The task is to find a pressure for ZrSnPb2O6 (I4/m). At that pressure, the mean nearest-neighbour distance should be 2.1481 Å, within 0.0030 Å. Calculations with LDA in SIESTA 5.4.2 answer this. The settings at which a calculation may be performed are restricted to 0, 4, 8 and 16 GPa.

The first result is 2.1737 Å. It comes from the run at 0 GPa. So far the result was too high. It is known that pressure usually brings the atoms closer together. That pointed to 4 GPa as the next setting. The run gave 2.1572 Å. The last two runs give a straight line. That line hits the target at roughly 6.2 GPa. So the next run is at 8 GPa. It yields 2.1423 Å. The search ends without a match. 4 GPa and 8 GPa are neighbouring settings. Their results bracket 2.1481 Å. Both miss the tolerance. 8 GPa comes closest, with 2.1423 Å. Linear interpolation puts the target at about 6.4 GPa.

The next table gathers the runs. Each row is one run, in the order it was made.

\begin{tabular}{lr}
\hline
pressure (GPa) & mean nearest-neighbour distance (Å) \\
\hline
0 & 2.1737 \\
4 & 2.1572 \\
8 & 2.1423 \\
\hline
\end{tabular}